This search looks for the strain along [0001] under uniaxial stress at which the mean nearest-neighbour distance of LiInTl2Cl6 (P-3m1) comes to 2.709 Å, within 0.001 Å, using PET-OMat-S in UPET 0.3.1. The search is limited to the settings -2, -1, 0, +1 and +2 %.

At 0 %, the first calculation yields 2.706 Å.

The value so far is too low. Since stretching a crystal usually moves its atoms apart, the search moves to +1 %, which gives 2.709 Å. The target of 2.709 Å is met within the tolerance, so no further run is needed.